For MgZnSeS (P3m1), the pressure is varied until the minimum direct gap is 2.60 eV within 0.02 eV. All runs use r2SCAN in GPAW 26.7.0. No settings other than 0, 1.5, 3 and 6 GPa are available for runs.

The first run, at 0 GPa, gives 2.50 eV.

The result of the first run, made at an end of the range, is too low. Only settings on one side are left, and 3 GPa comes next, giving 2.69 eV.

Taking the last two runs as a straight line, the target falls at about 1.6 GPa. The closest setting available, 1.5 GPa, yields 2.60 eV.

This is within the tolerance. The search is complete after three runs.

All runs described above are listed below in the order in which they were made.

| pressure (GPa) | minimum direct gap (eV) |
|---|---|
| 0 | 2.50 |
| 3 | 2.69 |
| 1.5 | 2.60 |